### Control of the in-plane stress of YIn4N5 (I4/m) by way of the biaxial strain in the (001) plane

For YIn4N5 (I4/m), the in-plane stress is to be brought to -5.50 GPa, within 0.50 GPa, by varying the biaxial strain in the (001) plane. Calculations with r2SCAN in VASP 6.6.1 supply the values. Runs can be performed at -1.5, -0.75, +0.75 and +1.5 % and at no other settings.

At +1.5 %, the starting point, the result is 4.35 GPa. So far the result is too high. It is known that more stretching needs more tensile stress. The search therefore moves to -0.75 %, which gives -2.53 GPa. The last two runs, joined by a straight line, meet the target near -1.72 %. Of the available settings, -1.5 % is closest. It gives -5.34 GPa. This is within the tolerance, and the search ends.